Problem: find the biaxial strain in the (0001) plane for which the mean nearest-neighbour distance of MnCoSn2O6 (R3) is 2.045 Å, within 0.003 Å. Method: calculations with CHGNet 0.3.0, carried out in the chgnet package. We are restricted to runs at -3, -1.5, 0, +1.5 and +3 %.

Starting at +1.5 %, we obtain 2.084 Å. It is known that stretching a crystal usually moves its atoms apart. Since the value so far is too high, this points the search toward 0 %, and that setting gives 2.069 Å.

From a straight line through the two latest points, the target should be near -2.4 %. At -3 %, the nearest possible setting, we get 2.047 Å. The search is therefore complete after three runs, with the result within the tolerance.